Task: find the pressure at which Nb3VN4 (R-3m) has a lattice parameter c of 30.02 Å, within 0.02 Å. The runs use PBE in VASP. Runs are possible only at 0, 4, 8 and 16 GPa.

The first run is at 0 GPa. It gives 30.15 Å.

At this point the value is too high. The next setting follows from a known fact: pressure usually shortens the lattice parameters. So we take 4 GPa. This gives 30.02 Å. This is within the tolerance. The search ends.